Target: a mean nearest-neighbour distance of 2.874 Å for Bi2TeSeS (single layer), within 0.001 Å. The setting to vary is the biaxial strain in its plane. All runs use PBEsol in the unnamed plane-wave code. The search is limited to -1.5, -0.75, 0, +0.75 and +1.5 %. Runs cannot be made at any other setting.

The opening run uses 0 %. It yields 2.879 Å. So far the result is too high. Since stretching a crystal usually moves its atoms apart, the search moves to −1.5 %. That run gives 2.867 Å. The last two runs suggest, on a straight line, a setting of about −0.62 %. The nearest available one is −0.75 %. At −0.75 %, the value is 2.873 Å. This is within the tolerance. The search ends.

The following table gathers every run from the text. Each appears in the order it was made.

| strain (%) | mean nearest-neighbour distance (Å) |
|---|---|
| 0 | 2.879 |
| −1.5 | 2.867 |
| −0.75 | 2.873 |